**Volume per atom of Zn2SeS (P-4m2) as a function of biaxial strain in the (110) plane**

Calculations with PBE in GPAW 26.7.0 were run to find the biaxial strain in the (110) plane that brings the volume per atom of Zn2SeS (P-4m2) to 21.89 Å³, within 0.02 Å³. For this search, the permitted settings are 0, +0.8, +1.6 and +2.4 % and no others.

The search begins at +2.4 %, which gives 22.17 Å³.

So far the value is too high. Since stretching a crystal usually gives it more volume, the next setting lies on the side that corrects this, and +1.6 % gives 22.04 Å³.

The last two runs, joined by a straight line, point to about +0.68 %. Taking the nearest setting, +0.8 %, gives 21.90 Å³.

With this, the search is complete after three runs.